Using CP2K 2026.2 with PBEsol, we determined which shear strain between [100] and [001] brings the mean nearest-neighbour distance of KNb4O5F (P4/mmm) to 2.163 Å, allowing a deviation of 0.001 Å. Runs are available at 0, +1.8, +3.6 and +5.4 % and at no other settings.

We began at 0 %, which yields 2.171 Å. Since the first run was made at an extreme setting and the value obtained was too high, the remaining settings all lie on one side. Of these, +1.8 % is the next, and it gives 2.167 Å. A linear estimate based on the last two points places the target near +3.6 %. We therefore ran at +3.6 %, the closest setting available, and obtained 2.163 Å. This meets the target within the tolerance, and the search is therefore complete.

The table below lists all the calculations described above in the order in which they were carried out.

```
strain (%),mean nearest-neighbour distance (Å)
0,2.171
1.8,2.167
3.6,2.163
```